Calculations with r2SCAN in VASP were used to find, among 16 phosphorus-doped crystals, one whose substitution energy is -1.25 eV, within 0.10 eV. One candidate was calculated at a time. Earlier calculations have already provided the change in volume per atom of every candidate. These values are listed here:

| candidate | crystal structure | defect | change in volume (%) |
|---|---|---|---|
| KS | P-62m | P-doped, cell of 36 atoms | 0.78 |
| GaAgTe2 | I-42d | P-doped, cell of 32 atoms | 0.71 |
| ZrSn3S8 | R-3m | P-doped, cell of 24 atoms | 1.30 |
| Al4SbAs3 | P-43m | P-doped, cell of 32 atoms | -2.39 |
| Si3As4 | P-43m | P-doped, cell of 28 atoms | -0.86 |
| TaWN2 | P-6m2 | P-doped, cell of 36 atoms | 2.77 |
| GeSnTeS | R3m | P-doped, cell of 28 atoms | -2.10 |
| Si5Ge7 | R3 | P-doped, cell of 24 atoms | -0.08 |
| MgCdS2 | P4/mmm | P-doped, cell of 32 atoms | 0.17 |
| Sn2SeS3 | Imm2 | P-doped, cell of 24 atoms | 1.29 |
| SiGe | Cm | P-doped, cell of 36 atoms | -0.47 |
| Pb3Se2S | I4/mmm | P-doped, cell of 30 atoms | -1.44 |
| HfN | rock salt | P-doped, cell of 32 atoms | 3.41 |
| IrO2 | Pa-3 | P-doped, cell of 24 atoms | 3.74 |
| Pd2As | P-62m | P-doped, cell of 27 atoms | -0.64 |
| In2CdSe4 | P-42m | P-doped, cell of 28 atoms | 0.10 |

For phosphorus-doped crystals, a larger change in volume per atom has been found in earlier results to go mostly with a higher substitution energy. The choice was guided by this. The first candidate taken was P-doped In2CdSe4, and its substitution energy came out as 1.96 eV. To bring the result down, P-doped Al4SbAs3 was taken next, as its change in volume per atom of -2.39 % is smaller. It gave -1.23 eV. With this value the target of -1.25 eV is reached within the tolerance, and this crystal was taken as the answer after two runs.